# Controlling the density of InSb (wurtzite) with the biaxial strain in the (11-20) plane

For InSb (wurtzite), we look for the biaxial strain in the (11-20) plane that brings the density to 5.24 g/cm³, allowing a tolerance of 0.01 g/cm³. Each run is a PBE calculation in Quantum ESPRESSO. For this question, results are available only for 0, +1, +2 and +3 %.

Our starting point is +1 %. There the result is 5.31 g/cm³. The result is too high. Physics helps with the next choice here: stretching a crystal usually lowers its density. Following this, we move to +2 %, which gives 5.23 g/cm³. With this, the target of 5.24 g/cm³ is met within the tolerance, and we stop. By interpolation between the runs, the exact value 5.24 g/cm³ corresponds to about +1.88 %.